## Search for a target maximum zone-centre phonon frequency without LO shift among crystals of space group I4/mmm

I go through 12 crystals of space group I4/mmm one by one, calculating the maximum zone-centre phonon frequency without LO shift with PBE in the unnamed code, until one is within 30 cm⁻¹ of 396 cm⁻¹.

Earlier calculations give the following volume per atom for the candidates:

| candidate | volume per atom (Å³) |
|---|---|
| Ca4TaNbAl2O12 | 11.831 |
| Pt2Si | 15.805 |
| LiCuO | 11.666 |
| YScSn | 26.695 |
| RbK2Mn2F7 | 16.716 |
| GdNi2Ge2 | 16.523 |
| PtRu2 | 14.399 |
| LaNi2Si2 | 16.446 |
| BaO2 | 16.976 |
| Co2NiSi6 | 12.937 |
| Ti2Cd | 18.492 |
| In4Ag | 25.026 |

I go by a trend from earlier results for crystals of space group I4/mmm: the ones with a larger volume per atom mostly have a lower maximum zone-centre phonon frequency without LO shift.

1. Run 1 is LiCuO, giving 592 cm⁻¹.
2. That is above the target. I move to a larger volume per atom and take PtRu2 (14.399 Å³), which gives 258 cm⁻¹.
3. Taking the last two results as a straight line, the target lies at a volume per atom near 13.270 Å³, so I calculate Co2NiSi6 (12.937 Å³) next: 398 cm⁻¹.

The search ends with Co2NiSi6 at 398 cm⁻¹, in three runs.